Which of these 14 crystals that contain aluminium has a volume per atom of 27.4 Å³, within 0.6 Å³? We find out by calculating one candidate after another with PBE in VASP.

The mean atomic mass of every candidate is already known:

| candidate | structure | mean atomic mass (u) |
|---|---|---|
| Sc3AlP | P-6m2 | 38.56 |
| Al3InN4 | P3m1 | 31.47 |
| BaAl3 | Cu3Au type | 54.57 |
| AlRu4 | P2_1/m | 86.25 |
| RbAl2 | P4/mmm | 46.48 |
| Sr5AlO2 | P4/mmm | 62.14 |
| Al3N | Aem2 | 23.74 |
| AlBAs2 | P-4m2 | 46.91 |
| LuAl3N4 | P3m1 | 38.99 |
| ZrAl3B3N | R3m | 27.33 |
| AlB2P3 | P4/mmm | 23.59 |
| Al3Ru | Im-3m | 45.50 |
| Al4Co | Cm | 33.37 |
| AlO2 | Cmcm | 19.66 |

Earlier results on crystals that contain aluminium link the two properties. Where the mean atomic mass is higher, the volume per atom is mostly larger as well, and this guides which candidate to try. AlB2P3 first. Its volume per atom is 15.7 Å³. The value falls short. A higher mean atomic mass should help, so AlBAs2, at 46.91 u. It gives 18.5 Å³. Below target. Next is Sr5AlO2, with a higher mean atomic mass of 62.14 u. Result: 27.4 Å³. That matches the target of 27.4 Å³, so this crystal is the one, found after three runs.